At which biaxial strain in the (001) plane does the strain normal to the plane of Sc5AlN6 (C2/m) reach -0.49 %, within 0.10 %? This is answered with SevenNet-l3i5 calculations in SevenNet 0.13.0. Only the following settings can be run: -2, -1, +1 and +2 %.

A first calculation at +2 % gives -1.03 %. Current value: too low. Because a crystal that is stretched in a plane usually gets thinner across it, the search moves toward -1 %. Result: 0.55 %.

Drawing a straight line through the last two points puts the target near +1.0 %. We run at +1 %, the closest setting, and get -0.53 %. With this, the target -0.49 % is met within the tolerance. The search is complete.